Which of 13 films that contain niobium comes to a work function of 3.2 eV, within 0.1 eV, was determined through successive PBEsol calculations in VASP, one candidate per run. The mean nearest-neighbour distance of each candidate is known from earlier calculations and is listed in the following table.

| candidate | crystal structure | film | mean nearest-neighbour distance (Å) |
|---|---|---|---|
| TaNbW(001) | – | 14 Å, Nb at the surface | 2.75 |
| NbAlRu2(110) | P4/mmm | 4.4 Å | 2.56 |
| TaNbP2(010) | Cm | 5.0 Å | 2.44 |
| NbN(10-10) | NiAs type | 5.0 Å | 2.12 |
| Nb3Al8(100) | C2/m | 4.6 Å | 2.66 |
| ScNbC2(11-20) | R-3m | 7.9 Å | 2.15 |
| NbAl2Ru(100) | I-4m2 | 5.9 Å | 2.63 |
| Ti2NbN3(001) | I4/mmm | 6.4 Å | 2.08 |
| TiNbN2(001) | I4_1/amd | 10.7 Å | 2.09 |
| NbO2(100) | C2/m | 18.4 Å | 1.92 |
| Hf2NbN3(001) | Immm | 19.0 Å | 2.19 |
| NbS2(001) | I4_1/amd | 9.5 Å | 2.39 |
| NbAs2(110) | I4/mmm | 9.6 Å | 2.63 |

The choice was guided by earlier results for films that contain niobium, in which a larger mean nearest-neighbour distance usually accompanied a larger work function.

1. The first candidate is NbAl2Ru(100), whose work function comes out as 4.5 eV.
2. Too high a value calls for a smaller mean nearest-neighbour distance, so NbN(10-10), with 2.12 Å, follows and gives 4.3 eV.
3. Since the value exceeds the target, the next candidate is NbO2(100), whose mean nearest-neighbour distance is smaller at 1.92 Å. Its result is 2.8 eV.
4. As the value is below the target, Ti2NbN3(001) is chosen next for its larger mean nearest-neighbour distance of 2.08 Å, and it gives 3.1 eV.

Its result meets the target of 3.2 eV within the tolerance, which identifies it as the crystal sought.